Our target is a density of 5.617 g/cm³ for GdScO3 (Pnma), within 0.090 g/cm³. We vary the share of Gd replaced by Y and calculate each setting with PBEsol in the unnamed plane-wave code. At present the workflow accepts just the settings 0, 25, 50, 75 and 100 %.

We begin with a run at 100 %, which gives 5.011 g/cm³. At the outermost setting the first run gives a value that is too low. The remaining candidates all lie on one side, and the next run, with 50 %, gives 5.893 g/cm³. By a linear estimate, the target lies at about 66 %. The run at 75 %, the nearest available setting, gives 5.454 g/cm³. The target of 5.617 g/cm³ lies between the results for 50 % and 75 %, two neighbouring settings, but neither result falls within the tolerance. The closest is 75 %, with 5.454 g/cm³. A straight line between the two results reaches the target at about 66 %.